Calculations with GFN1-xTB in tblite were used to find the biaxial strain in the (010) plane at which BN (Fmm2) has an in-plane stress of -7.1 GPa, within 2.0 GPa. No setting other than -1.5, -0.75, +0.75 and +1.5 % is accessible to the calculations.

A first calculation at -1.5 % yielded -17.4 GPa.

So far the result is too low. It is known that more stretching needs more tensile stress. The search therefore moves to -0.75 %. There the value is -8.4 GPa.

This lies within the tolerance of the target value. No further runs are needed.